# Reaching a target mean nearest-neighbour distance in HfSiO4 (Cmmm) by varying the biaxial strain in the (001) plane

At which biaxial strain in the (001) plane does the mean nearest-neighbour distance of HfSiO4 (Cmmm) come to 1.837 Å, within 0.001 Å? This is determined here by calculations with PET-OMAD-S, carried out in UPET 0.3.1. Only the settings -3, -2, -1 and 0 % were available for the runs.

At 0 %, the first calculation gives a value of 1.846 Å. At this point the result is too high. It is known that stretching a crystal usually moves its atoms apart. This points the search toward -2 %, where the value is 1.829 Å. According to a straight line through the previous two runs, the target lies at about -1.1 %. At -1 %, the setting closest to this, the calculation gives 1.837 Å. Since this falls within the tolerance, the search is finished.